Here the question is which of 16 crystals that contain nitrogen reaches an elastic constant C11 of 355.7 GPa, within 20.0 GPa. The candidates are calculated with PET-OMat-S in UPET, one at a time. Earlier calculations already give the volume per atom of each candidate, as listed in the table below.

| candidate | structure | volume per atom (Å³) |
|---|---|---|
| TiMoN2 | R-3m | 9.84 |
| HfNbN2 | P4/mmm | 11.34 |
| Ta4Cr3WN8 | P-6m2 | 9.99 |
| TaMoN2 | P4/mmm | 10.52 |
| Zr2Ti2VN5 | R3m | 10.46 |
| VRuN2 | P4/mmm | 9.42 |
| ScAl2InN4 | R3m | 10.34 |
| Al4As2PN | R3m | 19.35 |
| Hf4Mo2BN | P-3m1 | 16.06 |
| Th2BiN2 | I4/mmm | 23.65 |
| Al2B2PN3 | P3m1 | 9.95 |
| Y2ScAlN4 | R-3m | 12.34 |
| ZrWMo2N4 | P-3m1 | 10.61 |
| BN | wurtzite | 5.96 |
| Mg4MnN4 | P-43m | 12.52 |
| ZrHf3N4 | R-3m | 11.78 |

The choice is guided by earlier results for crystals that contain nitrogen. In these, a larger volume per atom mostly comes with a lower elastic constant C11.

1. Our first choice is Th2BiN2, and its elastic constant C11 turns out to be 130.5 GPa.
2. That is too low, so the next candidate should have a smaller volume per atom: Al4As2PN, at 19.35 Å³. It gives 113.4 GPa.
3. The result for Al4As2PN moved away from the target, against the rule of thumb. So the volume per atom is not all that counts. The search continues. As the value falls short of the target, a crystal with a smaller volume per atom is chosen next. This is Mg4MnN4, at 12.52 Å³, and the result is 204.2 GPa.
4. As the value falls short of the target, a crystal with a smaller volume per atom is chosen next. This is VRuN2, at 9.42 Å³, and the result is 362.8 GPa.

That is close enough to 355.7 GPa, and the search ends with this crystal.